Which of 15 crystals that contain aluminium has a bulk modulus of 91.6 GPa, within 6.0 GPa? The bulk modulus is calculated with SevenNet-0+D3(BJ) in SevenNet, one candidate at a time. Earlier calculations give the formation energy of each candidate:

| candidate | formation energy (eV/atom) |
|---|---|
| AlGa3Sb2As2 (P3m1) | -0.20 |
| Al4SbAs3 (Cm) | -0.34 |
| Al2Ga2InP5 (Imm2) | -0.43 |
| AlGaSe3 (Cm) | -0.65 |
| Al3GaB2P6 (Pm) | -0.32 |
| AlGa3B2P6 (Pm) | -0.28 |
| ScAlGaN3 (Cc) | -1.30 |
| La2ScAlO6 (C2/m) | -3.55 |
| AlGa4P5 (R3m) | -0.44 |
| ZrAl2PbO6 (P4/mmm) | -2.62 |
| YSc4AlN6 (Cm) | -1.88 |
| Y2AlGaO6 (R3) | -3.11 |
| Al2In4AsPN4 (Cm) | -0.19 |
| ZnAl2Se2S2 (Cmm2) | -0.96 |
| LaScAl2O6 (P2_1/c) | -3.21 |

Earlier results for crystals that contain aluminium show that those with a higher formation energy mostly have a lower bulk modulus. This guides the choice of candidates.

First, LaScAl2O6 is calculated. Result: 121.3 GPa. The value is too high. The candidate ZrAl2PbO6 has a higher formation energy, -2.62 eV/atom, and its result is 209.5 GPa. With ZrAl2PbO6, the value moved away from the target instead of toward it. The formation energy is only a rough guide. The search proceeds. Since the value is above the target, the search moves to a higher formation energy. Al2In4AsPN4, at -0.19 eV/atom, yields 86.5 GPa. This crystal is the one sought, and the search stops after three runs.